Our question: at what biaxial strain in the (001) plane does the band gap of ZrHfTi2S8 (Pm) reach 0.43 eV, within 0.01 eV? We answer it with PBE calculations in VASP. The crystal structures were relaxed beforehand, with PBEsol. We can only run the calculation at a fixed set of settings. These are -3.6, -2.4, -1.2 and 0 %.

Our starting point is 0 %. There the value is 0.49 eV. We started at the extreme setting. The value was too high. So we can only move in one direction, and -2.4 % comes next. It gives 0.37 eV. Draw a straight line through the last two runs. It reaches the target at about -1.2 %. The nearest available setting is -1.2 %. It gives 0.43 eV. That is within the tolerance, so the search ends.